I have 11 crystals that contain selenium to choose from, and I want one with a band gap of 1.20 eV within 0.02 eV. I compute the band gap for one candidate at a time, with HSE06@PBE in GPAW. I did not relax the structures in this step. They come from an earlier relaxation with PBE+D3(BJ). Here is the mean atomic mass of every candidate, known in advance.

```
candidate      structure  mean atomic mass (u)
SbSeS               C2/m                  77.6
Zr5SeS9             P3m1                  54.9
W4SeS7              P3m1                  86.6
Ga3In3TeSe5           Cm                  89.7
GaInSeS           P6_3mc                  73.9
AlGa2In3Se6           Cm                  82.1
NbSe2Br2            C2/m                  82.1
Al3Ga2InSe4S2         Cm                  59.6
Ga3In9TeSe9S2       P31m                  89.4
Ga8Te3Se3S2           Pm                  77.6
W2TeSe3             C2/m                 122.0
```

Earlier results for crystals that contain selenium indicate that the band gap tends to be smaller when the mean atomic mass is higher, so I chose candidates with this in mind.

The first candidate is NbSe2Br2, with a band gap of 1.23 eV. Since the result is too high, I moved to W4SeS7, whose mean atomic mass is higher at 86.6 u. The result is 1.21 eV. This crystal meets the target of 1.20 eV, and I stopped the search here.